This search covers 11 crystals of space group P3m1. The goal is a Young's modulus of 69.35 GPa, within 9.00 GPa. Each candidate is calculated in turn with PBEsol in the unnamed code.

The following values of the volume per atom were calculated earlier. There is one per candidate.

| candidate | volume per atom (Å³) |
|---|---|
| Zn2TeS | 23.43 |
| Al3NiPt | 14.74 |
| Al2InSbP2 | 24.76 |
| ZrTa3Al2C2 | 14.72 |
| TiTa3N2 | 12.91 |
| Si3Ge3Sn2 | 24.43 |
| Al6CoNiCu2 | 13.89 |
| TiTaSi2C4 | 11.90 |
| InCuPd2 | 15.48 |
| TiCoN2 | 9.54 |
| CaZnO2 | 14.38 |

Candidates are chosen with one trend in mind. In earlier results for crystals of space group P3m1, those with a larger volume per atom mostly show a lower Young's modulus.

The search starts with Al6CoNiCu2. The result is 216.71 GPa. The result is above the target. The next candidate should have a larger volume per atom. That is Zn2TeS, at 23.43 Å³, which gives 70.19 GPa. This matches the target of 69.35 GPa within the tolerance. The search ends with this crystal.